# Tuning the change in volume per atom of H4C9N2O (C2/m) by pressure

At which pressure does H4C9N2O (C2/m) have a change in volume per atom of −2.734 %? Tolerance 0.300 %. Runs use rVV10 in the unnamed plane-wave code. The available settings are 0.5, 1, 1.5 and 2 GPa. Nothing in between can be run.

Run 1, at 1 GPa, gives −4.634 %.

Too low. One run does not show which way to go. Second run at 0.5 GPa: −2.567 %. This meets the target of −2.734 %. Done after two runs.